## Which of the crystals that contain magnesium has the wanted band gap?

To find which of 16 crystals that contain magnesium has a band gap of 3.278 eV within 0.100 eV, we run WC calculations in SIESTA, one candidate at a time. We used crystal structures relaxed earlier with PBE. For guidance, the table below gives the known mean atomic mass of every candidate.

| candidate | mean atomic mass (u) |
|---|---|
| MgPtO2 (R-3m) | 63 |
| Mg2SiSnN4 (I-4) | 31 |
| MgZnCdTe3 (P3m1) | 97 |
| Mg6ZnSe7 (R-3m) | 55 |
| La3Mg3Ga2Tl (P-6) | 93 |
| Mg6ZnS7 (R-3m) | 31 |
| Mg3HgSeS3 (P3m1) | 56 |
| MgFe4NiO8 (R3m) | 31 |
| LiLaMgP2 (Pmmm) | 46 |
| MgCd5Te3S3 (Pm) | 89 |
| MgZn2HgO4 (P3m1) | 52 |
| MgCdC2O6 (R-3) | 26 |
| MgPt (P2_13) | 110 |
| MgZnCd2Se4 (I-4) | 79 |
| Sr2MgB2O6 (C2/m) | 29 |
| Mg6ZnO7 (R-3m) | 23 |

For crystals that contain magnesium, a higher mean atomic mass has mostly gone along with a smaller band gap in earlier results. That trend guides which candidate to try. First up is Mg2SiSnN4, which gives 2.101 eV. With the result below the target, we try Mg6ZnO7, whose mean atomic mass of 23 u is lower. Its result is 3.346 eV. That settles it: this is the crystal the search set out to find.